Which of 10 crystals that contain yttrium has an effective hole mass of 2.0 mₑ, within 0.1 mₑ? To answer this, we calculate the effective hole mass with LDA in VASP 6.6.1, one candidate at a time. These calculations start from structures that had been relaxed with PBE, not with the method used for the values themselves.

Earlier calculations already give the minimum direct gap of each candidate, as listed in the table below.

```
candidate,minimum direct gap (eV)
Y2SO2 (P-3m1),3.14
Y2GaInO6 (P-6m2),2.40
YSc2N3 (Cmcm),0.41
YTaO4 (P2/c),4.29
KYC4 (C2/m),2.41
Y2ScInN4 (I-4m2),0.73
LaYSc2O6 (R32),3.81
Y3ZnTlP4 (P-43m),1.70
Y6GaInN8 (C2/m),0.86
Y6AlGaN8 (C2/m),0.76
```

For crystals that contain yttrium, a larger minimum direct gap has mostly gone together with a larger effective hole mass in earlier results. We use this to decide which candidate to try.

First we calculate YSc2N3 and obtain 0.3 mₑ.

Below the target: a larger minimum direct gap is needed, and Y2SO2, at 3.14 eV, gives 1.0 mₑ.

As the value falls short of the target, a crystal with a larger minimum direct gap is chosen next. This is YTaO4, at 4.29 eV, and the result is 2.0 mₑ.

This matches the target within the tolerance, so this crystal is the one we were looking for.